**Pressure and the lattice parameter a of GaB5As2N4 (P3m1)**

This part of the data set records a search for the pressure that brings the lattice parameter a of GaB5As2N4 (P3m1) to 2.564 Å, to within 0.001 Å, using calculations with rev-vdW-DF2 in VASP 6.6.1. Runs can be carried out at 0, 2, 4 and 8 GPa and at no other settings.

At 0 GPa, the starting point, the calculation yields 2.577 Å. The value so far was too high, and since pressure usually shortens the lattice parameters, the search moved to 2 GPa, which gave 2.570 Å. A linear estimate from the last two runs places the target near 3.7 GPa, so the next run is made at the nearest available setting, 4 GPa. It yields 2.564 Å. With this the search was complete, since the result is within the tolerance.